To find the biaxial strain in the (0001) plane giving Mg2SiSnO6 (R3) a band gap of 5.24 eV (tolerance 0.04 eV), a series of PBE0 calculations was carried out in the unnamed plane-wave code. All structures used here had previously been relaxed with PBE. The settings open to calculation are limited to -1.5, 0, +1.5 and +3 %.

The initial calculation, at 0 %, returns 5.84 eV. Too high, but with only one point the direction is unclear. A second run at +3 % gives 5.24 eV. This lies within the tolerance, so the search ends here.